For WMoSe4 (single layer), the strain along a shortest lattice vector under uniaxial stress required for a minimum direct gap of 1.60 eV within 0.01 eV is located by successive GFN1-xTB runs in tblite. Calculations are available only at the following settings: 0, +0.75, +1.5 and +2.25 %.

The first run, at 0 %, gives 1.64 eV. An extreme setting was tried first. Its result was too high, which leaves only the settings on one side of it. Of these, +0.75 % is run next and gives 1.60 eV. This meets the target of 1.60 eV within tolerance, and the search stops.